So for LaSc2SbO6 (R32), we're looking for the pressure where the lattice parameter c comes out at 13.5365 Å, within 0.0300 Å. The runs are PET-MAD-S 1.6, done in UPET 0.3.1. Runs are possible at 0, 4, 8, 12 and 16 GPa. That's the full list.

First run: 0 GPa. Result: 13.8637 Å. Right now we are too high. Here is the physics: pressure usually shortens the lattice parameters. That points to 4 GPa. The result is 13.6832 Å. The straight line through the last two results reaches the target near 7.3 GPa. So next is 8 GPa, the closest we have. That gives 13.5235 Å. That is close enough to 13.5365 Å. The search is done after three runs.